## Screening crystals that contain titanium by c-axis Drude plasma energy

Among 10 crystals that contain titanium, we look for one with a c-axis Drude plasma energy of 4.68 eV within 0.04 eV. PBEsol calculations in the unnamed plane-wave code handle one candidate after the other.

Earlier calculations give the Fermi velocity of each candidate, listed below.

\begin{tabular}{lrr}
\hline
candidate & structure & mean Fermi velocity (×10⁵ m/s) \\
\hline
HfTiN2 & R3m & 4.761 \\
TiTaC2 & P-4m2 & 5.508 \\
TiInN2 & P4/mmm & 4.482 \\
TiTaIr2 & P4/mmm & 4.187 \\
TiTaMo & I4mm & 3.199 \\
Ti2Cu & I4/mmm & 3.233 \\
ZrTiN2 & R3m & 4.373 \\
Ti2GaN & R3m & 3.396 \\
TiNb3 & P4/mmm & 3.872 \\
Ti2InCu & I4/mmm & 3.401 \\
\hline
\end{tabular}

The search draws on a trend from earlier results: crystals that contain titanium with a higher Fermi velocity mostly have a higher c-axis Drude plasma energy.

First, we calculate ZrTiN2 and obtain 4.07 eV. That is too low, so the next candidate has a higher Fermi velocity: HfTiN2, at 4.761 ×10⁵ m/s. It gives 4.46 eV. To raise the value, the next candidate is TiTaC2, with a higher Fermi velocity of 5.508 ×10⁵ m/s. It gives 4.69 eV. This is the crystal the search looks for, so the search stops.